Question: which of 12 crystals with the fluorite structure that contain oxygen has a density of 6.45 g/cm³, within 0.20 g/cm³? We calculate the density with PBEsol in VASP 6.6.1, one candidate at a time.

The mean atomic mass of every candidate is already known:

```
candidate  mean atomic mass (u)
IrO2                      74.74
TcO2                      43.00
BaO2                      56.44
RhO2                      44.97
CO2                       14.67
CeO2                      57.37
GeO2                      34.88
SiO2                      20.03
SnO2                      50.24
MoO2                      42.65
PO2                       20.99
RuO2                      44.36
```

The choice is guided by earlier results for crystals with the fluorite structure that contain oxygen, in which a higher mean atomic mass mostly meant a higher density.

Starting with SnO2, we get a density of 7.59 g/cm³. Too high, so we go to a lower mean atomic mass: MoO2 (42.65 u), which gives 7.22 g/cm³. Linear estimate from the last two results: a mean atomic mass of about 26.85 u. The closest remaining candidate is PO2 (20.99 u). Result: 4.00 g/cm³. Join the last two results with a straight line and the target falls at a mean atomic mass near 37.47 u. We take GeO2, with 34.88 u, and get 6.38 g/cm³. So this is the crystal we were looking for.